The question is which biaxial strain in the (0001) plane brings the strain normal to the plane of ZrReS4 (P-6m2) to −0.095 %, with a tolerance of 0.020 %. It is answered with PBE+D3(BJ) calculations in the unnamed plane-wave code. Results can be obtained for -1, -0.5, +0.5 and +1 %, and for no setting in between or beyond.

The first run, at −1 %, gives 0.144 %.

The last result is too high. Given that a crystal that is stretched in a plane usually gets thinner across it, the search moves to +0.5 %. This setting yields −0.093 %.

The value falls inside the tolerance, which ends the search.